This search looked for the biaxial strain in the (001) plane that brought the in-plane stress of Zr3Hf3O2 (C2) to 3.47 GPa, within 0.50 GPa, using PBE calculations in CP2K. Runs were possible only at -2, -1, +1 and +2 %.

At +1 %, the first result was 2.57 GPa. The value so far was too low. Since more stretching needs more tensile stress, the next run used +2 %, which gave 5.00 GPa. The search ended without a match. Settings +1 % and +2 % are neighbours, and their results bracketed 3.47 GPa, yet both fell outside the tolerance. +1 % came closest at 2.57 GPa, and linear interpolation placed the target near +1.4 %.